The biaxial strain in the (0001) plane at which the volume per atom of ScAuGe (P6_3mc) reaches 18.32 Å³, within 0.02 Å³, is determined from PBEsol calculations performed with the unnamed plane-wave code. The accessible settings were limited to -1, -0.5, 0, +0.5 and +1 %, and no intermediate values were considered.

At +1 %, a value of 18.43 Å³ is obtained. The value obtained so far was too high. Since stretching a crystal usually gives it more volume, the search was moved to 0 %, where 18.20 Å³ was obtained. A linear estimate from the last two runs places the target near +0.52 %, so the closest available setting, +0.5 %, is used next and yields 18.31 Å³. The result falls within the tolerance, and the search was terminated at this point.